Using UPET 0.3.1 with PET-OMat-S, maximum zone-centre phonon frequency without LO shift is calculated candidate by candidate to find which of 10 crystals of space group P3m1 reaches 271 cm⁻¹ within 20 cm⁻¹. The table below lists the known mean atomic mass of every candidate.

| candidate | mean atomic mass (u) |
|---|---|
| Mn2Co5Pt3 | 99.0 |
| Ge13Sn3 | 81.3 |
| Hg4Se3S | 133.9 |
| Ga8P3N5 | 45.0 |
| GaIn2BBi4 | 143.3 |
| Zn5Hg3Te8 | 121.8 |
| MgHgO2 | 64.2 |
| NbWC | 96.3 |
| ZnCd3Te4 | 114.1 |
| ZrNb3Mo2C3 | 66.4 |

Within crystals of space group P3m1, previous results link a higher mean atomic mass mostly to a lower maximum zone-centre phonon frequency without LO shift. The next candidate is chosen with this in mind. Starting with ZnCd3Te4 yields 169 cm⁻¹. Next is NbWC, whose mean atomic mass of 96.3 u is lower. Its result is 643 cm⁻¹. The linear estimate for mean atomic mass is about 110.3 u. Of the remaining candidates, Mn2Co5Pt3 (99.0 u) is nearest and returns 276 cm⁻¹. Since this agrees with the target of 271 cm⁻¹, the search ends with this crystal.